Target mean nearest-neighbour distance for Ag8SnSe6 (Pmn2_1): search over biaxial strain in the (001) plane

For Ag8SnSe6 (Pmn2_1), the biaxial strain in the (001) plane is varied until the mean nearest-neighbour distance comes to 2.5946 Å within 0.0008 Å. Runs use UPET 0.3.1 with PET-MAD-S 1.6. Runs are possible only at -1.5, 0, +1.5 and +3 %.

The first run, at 0 %, gives 2.5888 Å. So far the value is too low. Given that stretching a crystal usually moves its atoms apart, +3 % is run next and produces 2.6001 Å.

Drawing a straight line through the last two runs puts the target at about +1.5 %. The run at +1.5 %, nearest to it, gives 2.5945 Å. The result lies within the tolerance of the target, and the search stops after three runs.